Setting the lattice parameter c of AlGa2InP4 (Amm2) by share of Ga replaced by B

The task is to determine the share of Ga replaced by B that brings the lattice parameter c of AlGa2InP4 (Amm2) to 21.6702 Å within 0.0300 Å. All runs use r2SCAN in VASP 6.6.1. Only the settings 0, 25, 50, 75 and 100 % can be run.

The first run, at 50 %, gives 21.7251 Å. This is above the target. One run does not show which direction to go, so a second run is made at 75 %. It gives 21.6589 Å. This satisfies the tolerance, so no further runs are needed. Total: two runs.